Which of 11 crystals of four elements has a minimum direct gap of 2.150 eV, within 0.100 eV? The minimum direct gap is calculated with r2SCAN in GPAW 26.7.0, one candidate at a time.

The mean atomic mass is already known for every candidate:

| candidate | structure | mean atomic mass (u) |
|---|---|---|
| Mg2Zn5CdO8 | Cm | 38 |
| Ba3SrSn2O8 | Amm2 | 62 |
| LuZnCuAs2 | P3m1 | 91 |
| NaCNO | R3m | 16 |
| BaSrHf2O6 | Fm-3m | 68 |
| Zn2SiH2O5 | Imm2 | 24 |
| MgZnGe2O6 | C2/c | 33 |
| HfSnSO2 | P4/mmm | 72 |
| Li2AgSbBr6 | Fm-3m | 72 |
| BaGaGeH | P3m1 | 70 |
| AlCuSeS | P-4 | 50 |

Earlier results for crystals of four elements show that those with a higher mean atomic mass mostly have a smaller minimum direct gap. This guides the choice of the next candidate.

For a start, LuZnCuAs2 is taken. Its minimum direct gap is 0.881 eV. The value lies below the target, so the next candidate needs a lower mean atomic mass. Li2AgSbBr6, with 72 u, gives 2.197 eV. This is the crystal the search was aiming for.